This part of the report searches 12 crystals that contain tantalum for one with a mean nearest-neighbour distance of 2.4588 Å, within 0.0100 Å, and the mean nearest-neighbour distance of each candidate is calculated in turn with r2SCAN+D3(BJ) in GPAW. Each candidate is listed below together with its mean atomic mass, which was known in advance.

| candidate | structure | mean atomic mass (u) |
|---|---|---|
| TaMoSn2S8 | Pmm2 | 64.2 |
| TaWSe3S | P3m1 | 105.6 |
| TaWSe2S2 | Pm | 97.8 |
| HfTaSnTe6 | P3m1 | 138.2 |
| TaSbC2 | P6_3mc | 81.7 |
| TaMoSeS3 | P3m1 | 75.3 |
| TaW2MoS8 | P3m1 | 75.1 |
| TaTlSe4 | P-6m2 | 116.9 |
| TaSe2 | R-3m | 113.0 |
| TaSnS4 | P-6m2 | 71.3 |
| TaNb2ReS8 | P2/m | 67.5 |
| TaPt2Te6 | C2/m | 148.5 |

For crystals that contain tantalum, earlier results indicate that a higher mean atomic mass usually goes together with a larger mean nearest-neighbour distance. This helped in deciding which candidate to try. I started with TaNb2ReS8, and its mean nearest-neighbour distance comes out as 2.4376 Å. The result is too low, which points to a higher mean atomic mass. The next candidate is therefore TaW2MoS8, with a mean atomic mass of 75.1 u, and it gives 2.4183 Å. This does not fit the rule of thumb, since the result for TaW2MoS8 is further from the target, which means that more than the mean atomic mass is involved, and the search continues. Since the result is too low, I chose a crystal with a higher mean atomic mass next, namely TaSbC2 (81.7 u), and it gives 2.0913 Å. The value for TaSbC2 moved away from the target instead of toward it, so the mean atomic mass is not the whole story, and further candidates were tried. Because the last result is too low, HfTaSnTe6 was taken next, as its mean atomic mass of 138.2 u is higher, and the calculation gives 2.8673 Å. From a linear estimate based on the last two results, the target lies at a mean atomic mass of about 108.5 u. I therefore chose TaWSe3S, the nearest remaining candidate with 105.6 u, which gives 2.5172 Å. Drawing a straight line through the last two results, the target would be reached at a mean atomic mass of about 100.2 u, so the nearest remaining candidate, TaWSe2S2 (97.8 u), was calculated next and gives 2.4612 Å. That is within the tolerance, which identifies this crystal as the one being searched for.